Finding the biaxial strain in the (001) plane that gives PbCl2 (Pnma) a chosen mean nearest-neighbour distance

We ask at which biaxial strain in the (001) plane the mean nearest-neighbour distance of PbCl2 (Pnma) reaches 2.849 Å, within 0.001 Å, and answer with PET-OMat-S calculations in UPET. Here the calculation accepts only a few settings, namely 0, +1.5, +3 and +4.5 %.

At +4.5 %, our first run yields 2.830 Å.
Our first choice is the setting at one end of the range, and the result is too low. Only one side is left to search. We continue with +3 %, which gives 2.834 Å.
The direction is right and the step too short, so we continue to +1.5 % and obtain 2.840 Å.
We fit a straight line to the last two runs and read off about −0.8 %. The run at 0 %, nearest to that, gives 2.849 Å.
This result meets the target within the tolerance, and the search ends.

We now collect the runs above in one table, keeping the order in which they ran.

```
strain (%)	mean nearest-neighbour distance (Å)
4.5	2.830
3	2.834
1.5	2.840
0	2.849
```